The target is a minimum direct gap of 1.2 eV, within 0.1 eV, and the candidates are 14 crystals that contain mercury. Calculations with HSE06 in VASP are run for one candidate after another. Before these calculations, the structures had been relaxed with a different method, PBEsol. The following table gives the mean atomic mass of every candidate, which is known in advance.

```
candidate    structure  mean atomic mass (u)
K4HgCS             R3m                    57
NaLiHgTe2        P-4m2                    97
MgHgS2            P3m1                    72
Hg4SeS3          P-43m                   122
BeHgS2            P3m1                    68
Hg5SeS4          I-4m2                   121
HgCdTe2          P-4m2                   142
Zn2HgS3           Imm2                    71
ZnHgS2            P3m1                    83
Cd7HgTe2S6        P3m1                    90
Zn2CdHgS4         P3m1                    72
Au2HgSnSe3S         Cm                   123
In2HgS4         spinel                    80
ZnCdHgTe3         Imm2                   127
```

For crystals that contain mercury, earlier results indicate that the minimum direct gap is mostly smaller where the mean atomic mass is higher. The search uses this to decide which candidate to try.

Starting with Zn2HgS3, the calculated minimum direct gap is 2.1 eV. Since the value is too high, a candidate with a higher mean atomic mass is chosen next. This is NaLiHgTe2, whose mean atomic mass is 97 u, and its result is 1.1 eV. This value matches 1.2 eV within the tolerance, so this crystal is the one that was looked for.